This problem asks for the thickness of a hydrogen-capped film with (110) faces that brings the electron affinity of Ge (diamond) to 3.61 eV, within 0.03 eV. Each run is a PBE calculation in CP2K 2026.2. Only the settings 4, 6, 8 and 10.1 Å are available for the runs.

A first run is made at 4 Å. It gives 3.24 eV. The first run, at the extreme setting, gave a value that was too low, which leaves only one direction open. The run at 8 Å comes next and yields 3.69 eV. As the target lies between the results at 4 Å and 8 Å, a setting between them, 6 Å, is tried next. It gives 3.61 eV. This lies within the tolerance of the target value, and no further runs are needed.